Finding the biaxial strain in the (001) plane that sets the density of Hf4PtSi3 (Pm)

For Hf4PtSi3 (Pm), we search for the biaxial strain in the (001) plane that gives a density of 11.03 g/cm³ within 0.02 g/cm³. The runs use PBE in VASP 6.6.1. Calculations are available only at 0, +1.5, +3 and +4.5 %.

The search begins at 0 %, with a result of 11.50 g/cm³.
The current result is too high. It is known that stretching a crystal usually lowers its density. The search therefore moves to +3 %, which gives 11.17 g/cm³.
Drawing a straight line through the last two results points to about +4.3 %. At the nearest setting, +4.5 %, the result is 11.03 g/cm³.
This meets the target of 11.03 g/cm³: at +4.5 %, the value is 11.03 g/cm³. The search took three runs.